# Exercise: screening crystals of space group Pm for a chosen Debye temperature

Using PET-OMat-S in UPET 0.3.1, I calculate the Debye temperature of 11 crystals of space group Pm one by one until one comes to 380 K, within 20 K. Before starting, I list the mean nearest-neighbour distance of the candidates, which earlier calculations have already provided.

```
candidate   mean nearest-neighbour distance (Å)
HfTiMo2Si4                                 2.52
Si3GeSn2N8                                 1.80
ZrNb2IrSi4                                 2.52
ZnAl2SnN4                                  1.94
TaNb7C2N2                                  2.19
Si7C                                       2.14
Hf3VB4                                     2.12
TiTaSiGe                                   2.55
NiCu4AgBi2                                 2.57
AlGa3InSb5                                 2.71
AlGa2BP2N2                                 1.87
```

Among crystals of space group Pm, earlier results show that a larger mean nearest-neighbour distance mostly comes with a lower Debye temperature. So I use the mean nearest-neighbour distance to decide which candidate to try. For Hf3VB4, the first candidate, I get a Debye temperature of 547 K. This is too high, so I take a crystal with a larger mean nearest-neighbour distance next: HfTiMo2Si4, whose mean nearest-neighbour distance is 2.52 Å. It gives 457 K. I need a lower value, so I go to a crystal with a larger mean nearest-neighbour distance. For AlGa3InSb5, with 2.71 Å, I get 231 K. By a straight line through the two latest results, the target should lie at a mean nearest-neighbour distance near 2.58 Å. The remaining crystal closest to this is NiCu4AgBi2 (2.57 Å). Its result is 205 K. Against the rule of thumb, NiCu4AgBi2 takes me further from the target. The mean nearest-neighbour distance alone does not decide the result, and I go on. I need a higher value, so I go to a crystal with a smaller mean nearest-neighbour distance. For TiTaSiGe, with 2.55 Å, I get 389 K. With this result I have found the crystal I was looking for.